The task is to find, among 15 crystals that contain mercury, a crystal with a band gap of 0.17 eV, within 0.04 eV. The band gap is computed for one candidate after another, using LDA in GPAW 26.7.0.

Earlier calculations provide one number per candidate, the formation energy. The table shows them.

```
candidate      structure  formation energy (eV/atom)
CsHgSbSe2S        Cmc2_1                      -0.566
BeHgS2             P-4m2                      -0.667
HgS               P6_3mc                      -0.284
Cs2Hg2Sb2SeS5         Cm                      -0.609
ZnHg2S3             P3m1                      -0.457
AgAuHgSiSe4          I-4                      -0.161
Mn4Hg3Pd           Im-3m                       0.375
Hg2Pt             P4/mmm                      -0.137
MgHg2AsP            P3m1                      -0.048
HgPbTeS              R3m                      -0.147
AgAuHgSiS4           I-4                      -0.347
Cd2Hg3PbSe3S3       P31m                      -0.377
CdHgTeS             P3m1                      -0.308
ZnCdHgS3            Imm2                      -0.611
Hg2GeSe4             I-4                      -0.245
```

For crystals that contain mercury, earlier results link the formation energy to the band gap. A higher formation energy mostly comes with a smaller band gap. The search follows this trend.

Step 1: calculate Mn4Hg3Pd. The result is 0.00 eV. This is too low. So we choose a crystal with a lower formation energy: MgHg2AsP, with -0.048 eV/atom. It gives 0.00 eV. The last result lies below the target. We pick AgAuHgSiSe4, since its formation energy of -0.161 eV/atom is lower. Its result is 0.00 eV. The result falls short of the target. The next candidate should have a lower formation energy. We take HgS, whose formation energy is -0.284 eV/atom, and obtain 0.00 eV. That value is too low. A lower formation energy should help, so we try Cd2Hg3PbSe3S3 (-0.377 eV/atom). The result is 0.32 eV. A straight line through the last two results puts the target at a formation energy of about -0.333 eV/atom. Of the remaining crystals, AgAuHgSiS4 comes nearest, with -0.347 eV/atom. It gives 0.16 eV. This lies within the tolerance. The search therefore stops at this crystal.